# Search among crystals of space group Im-3m for a crystal with a given Young's modulus

Using VASP 6.6.1 with PBEsol, I determine which of 11 crystals of space group Im-3m has a Young's modulus of 100.3 GPa, to within 10.0 GPa, by calculating one candidate after another.

Before starting, I collect the known mean nearest-neighbour distance of each candidate from earlier calculations in a table.

| candidate | mean nearest-neighbour distance (Å) |
|---|---|
| Cs3RbBr4 | 3.65 |
| Al4CoRu3 | 2.55 |
| Al4Co3Ru | 2.48 |
| Ti4FeRe3 | 2.64 |
| Al3Ru4Si | 2.56 |
| Y4In3Cu | 3.17 |
| Cs3RbI4 | 3.88 |
| Cs3RbCl4 | 3.49 |
| Al3GaIr4 | 2.60 |
| Cs3RbF4 | 3.07 |
| Sc4Cu3Ag | 2.82 |

In earlier results for crystals of space group Im-3m, the ones with a larger mean nearest-neighbour distance have mostly shown a lower Young's modulus. This guides which candidate I try next. My first calculation is for Al3GaIr4. It gives 262.4 GPa. With the result above the target, I go to a larger mean nearest-neighbour distance and calculate Y4In3Cu (3.17 Å). It gives 82.3 GPa. Linear estimate from the last two results: the target at a mean nearest-neighbour distance near 3.11 Å. The closest remaining candidate is Cs3RbF4, with 3.07 Å, and it yields 31.7 GPa. For Cs3RbF4, the value went the wrong way, contrary to the rule of thumb, so the mean nearest-neighbour distance does not decide everything. I go on. With the result below the target, I go to a smaller mean nearest-neighbour distance and calculate Sc4Cu3Ag (2.82 Å). It gives 104.7 GPa. This is the crystal sought. The search is complete.